# Crystals that contain yttrium screened for mean nearest-neighbour distance

I used LDA in VASP 6.6.1 to find which of 15 crystals that contain yttrium reaches a mean nearest-neighbour distance of 2.678 Å. The tolerance was 0.020 Å, and each run covered one candidate.

This table lists the known mean atomic mass of every candidate.

| candidate | structure | mean atomic mass (u) |
|---|---|---|
| YAlO3 | P3m1 | 32.78 |
| YSc2InN4 | Pmmm | 43.71 |
| YInN2 | I4_1/amd | 57.94 |
| YScAlN3 | Imm2 | 33.81 |
| YH2 | fluorite | 30.31 |
| YGa3N4 | Pm-3m | 44.26 |
| LaYO3 | P-3m1 | 55.16 |
| Y6ScGaN8 | C2/m | 47.51 |
| LaLu2YO6 | Pm | 67.38 |
| YScGaN3 | P3m1 | 40.93 |
| Y2Ga8Co | P4/mmm | 72.23 |
| YBiCl2O2 | P4mm | 66.80 |
| LiY3Se2S3 | P-62m | 58.64 |
| YCu5 | P6/mmm | 67.77 |
| YSc2Ga2N5 | I4mm | 38.83 |

Earlier results for crystals that contain yttrium show that those with a higher mean atomic mass mostly have a larger mean nearest-neighbour distance. I used that to choose among the candidates.

1. The first candidate is YAlO3. Its mean nearest-neighbour distance comes out as 1.959 Å.
2. The value is too low. Next came Y2Ga8Co, with a higher mean atomic mass of 72.23 u. That gives 2.687 Å.

This is the one. The search among the crystals stops here.